The question is which of 9 films that contain nitrogen has an ionisation energy of 5.33 eV, within 0.06 eV. The ionisation energy is calculated for one candidate at a time with PBE in the unnamed plane-wave code.

For each candidate, the mean nearest-neighbour distance is known from previous calculations and is shown below.

| candidate | crystal structure | film | mean nearest-neighbour distance (Å) |
|---|---|---|---|
| ScN(001) | rock salt | 11.3 Å | 2.2044 |
| Sc3InN4(110) | P4/mmm | 4.6 Å | 2.1582 |
| Al2PN(11-20) | P3m1 | 15.7 Å | 2.0032 |
| Mg2ZnSi3N6(010) | Cm | 13.8 Å | 1.7791 |
| ZnGeN2(11-20) | R3m | 9.7 Å | 1.8661 |
| Ga2AsN(11-20) | R3m | 3.6 Å | 2.0115 |
| Al5P3N2(11-20) | R3m | 5.4 Å | 2.0952 |
| AlGa4InN6(010) | Cm | 9.8 Å | 1.9201 |
| ScAlGaN3(010) | C2/c | 4.6 Å | 2.0635 |

Among films that contain nitrogen, earlier results indicate that a larger mean nearest-neighbour distance usually goes with a lower ionisation energy. That trend is used to guide the search. The search begins with AlGa4InN6(010), for which the ionisation energy is 6.02 eV. Being too high, this calls for a candidate with a mean nearest-neighbour distance that is larger. Ga2AsN(11-20), at 2.0115 Å, gives 5.41 eV. That is too high, so the next candidate should have a mean nearest-neighbour distance that is larger: Al5P3N2(11-20), with 2.0952 Å. It gives 5.31 eV. This is the crystal we were looking for, so the search stops here.